Candidates: 11 films that contain oxygen. Wanted: an ionisation energy of 5.27 eV, tolerance 0.10 eV. The ionisation energy is computed candidate by candidate with r2SCAN in the unnamed plane-wave code. Geometry relaxation was done separately, using PBEsol. The following table gives the band gap of each candidate. All values come from earlier calculations.

| candidate | crystal structure | film | band gap (eV) |
|---|---|---|---|
| LaLuY2O6(11-20) | P3m1 | 5.5 Å | 3.04 |
| SiO2(010) | Pna2_1 | 14.1 Å | 4.41 |
| In2AgAuO4(11-20) | P-6m2 | 4.9 Å | 0.27 |
| NbAlO4(010) | Pnc2 | 9.2 Å | 3.26 |
| Ca4Bi2O(100) | I4/mmm | 4.7 Å | 0.82 |
| Cu2O(111) | Pn-3m | 4.9 Å | 0.98 |
| MgZn3O4(010) | Cm | 6.5 Å | 2.28 |
| YAlO3(11-20) | R-3c | 10.5 Å | 4.77 |
| HfO2(001) | – | 10 Å, O at the surface | 4.18 |
| ScGaO3(11-20) | R3c | 10.3 Å | 3.80 |
| Hf2SO3(001) | – | 10 Å, S at the surface | 3.10 |

Earlier results for films that contain oxygen show a trend. Those with a larger band gap mostly have a higher ionisation energy. This guides the choice of the next candidate. MgZn3O4(010) is calculated first. It gives 6.08 eV. That is too high. Next comes a crystal with a smaller band gap: Cu2O(111), at 0.98 eV. It gives 5.24 eV. This crystal fits. The search is complete after two runs.